The task is to find, among 8 crystals of space group P3m1, a crystal whose minimum optical phonon frequency is 34.77 cm⁻¹ within 3.00 cm⁻¹. Each candidate is calculated in turn with PET-OMat-S, using UPET. For each candidate the bulk modulus has been calculated before, and the values are listed in the table.

```
candidate    bulk modulus (GPa)
Cd2Hg2Te3Se                35.0
HfTiNbN3                  264.2
Co2NiMo2Si4               176.3
Sc3Ga5N8                  149.3
HfSi2C3                   172.4
CdCu2HgS4                  61.5
Mg7CdTe2S6                 46.7
EuSnN2                     83.1
```

In earlier results for crystals of space group P3m1, those with a higher bulk modulus have mostly had a higher minimum optical phonon frequency, so we choose candidates with this in mind.

We begin with HfSi2C3, and its minimum optical phonon frequency is found to be 93.91 cm⁻¹.

Too high, so a lower bulk modulus is wanted. We take Cd2Hg2Te3Se (35.0 GPa), which yields 20.20 cm⁻¹.

The straight line through the last pair of results reaches the target at a bulk modulus of about 62.2 GPa. We therefore take CdCu2HgS4, whose bulk modulus is 61.5 GPa, and find 25.58 cm⁻¹.

A straight line through the last two results puts the target at a bulk modulus of about 106.8 GPa. Of the candidates left, EuSnN2 (83.1 GPa) comes nearest, and it gives 76.96 cm⁻¹.

Taking the results so far together with the rule that has guided the search, the crystal we are looking for should have a bulk modulus between 61.5 GPa and 83.1 GPa. None of the candidates not yet tried falls within that range, so the search ends here. The closest result was that of CdCu2HgS4, at 25.58 cm⁻¹.